Using GPAW with r2SCAN+D3(BJ), we locate the biaxial strain in its plane at which Ga5InTe6 (single layer) reaches an effective electron mass of 0.388 mₑ to within 0.004 mₑ. The geometries stem from an earlier relaxation at the r2SCAN level. The available settings are limited to -2.4, -1.2, 0 and +1.2 %.

The search begins at 0 %, which gives 0.364 mₑ.
The value falls short of the target. To find the direction, we run a second calculation at +1.2 %, which gives 0.303 mₑ.
The change goes the wrong way, so the next run uses −1.2 %, on the other side, and gives 0.388 mₑ.
This lies within the tolerance of the target, and the search ends here.